**Finding the right biaxial strain in the (110) plane for a chosen volume per atom in KIn2PC (P4mm)**

For KIn2PC (P4mm), the aim is a volume per atom of 25.96 Å³, within 0.05 Å³. The question is what biaxial strain in the (110) plane gets there, and MACE-MPA-0 calculations in MACE answer it. The calculations can only be run at a fixed set of settings: -2.25, -1.5, -0.75 and 0 %.

Starting at −0.75 %, the calculation gives 26.66 Å³.

The result so far is too high, and physics points the way: stretching a crystal usually gives it more volume. Moving accordingly to −2.25 % gives 25.98 Å³. This lands close enough to the target of 25.96 Å³, and the search stops there.